Target: a minimum direct gap of 1.80 eV (within 0.03 eV) for WMoO6 (single layer). The biaxial strain in its plane is varied and each setting is calculated with PBEsol in SIESTA 5.4.2. Calculations are available only at -2, -1, 0, +1 and +2 %.

Starting at 0 %, the run gives 1.95 eV. Since the result exceeds the target and a single run cannot show the direction, +2 % is tried next. The result is 2.27 eV. By linear estimate from the last two runs, the target lies near -0.9 %. The run at -1 %, the closest setting available, gives 1.78 eV. This is within the tolerance of the target, and the search ends after three runs.